# Number of layers needed to reach a target ionisation energy in PbI2 (P6_3mc)

For PbI2 (P6_3mc), the question is which number of layers gives an ionisation energy of 6.645 eV, within 0.008 eV. Calculations with r2SCAN+D3(BJ), run in VASP, are used to answer it. For this question, results exist at 1, 2, 3 and 4 layers only.

At 2 layers, the starting point, the result is 6.585 eV. The value is below the target. One run alone does not show the direction, so we try 1 layer next and obtain 6.645 eV. This is close enough to 6.645 eV to stop, after two runs in total.